The aim was to find the share of Ge replaced by Si at which the mean nearest-neighbour distance of MgGeN2 (P3m1) reached 1.9089 Å, within 0.0050 Å. This was answered with PBE calculations in SIESTA. The set of settings was fixed in advance at 0, 33.3, 66.7 and 100 %, so runs could be made at these values only.

At 100 %, the first run gave 1.8024 Å. With the first run already at the end of the available settings and its result too low, only one side was left to search. The run at 33.3 % followed and gave 1.8463 Å. The direction was right but the step too short. The next run, at 0 %, gave 1.9115 Å. This was within the tolerance, and the search ended after three runs. The runs, interpolated, placed an exact 1.9089 Å near 1.3 %.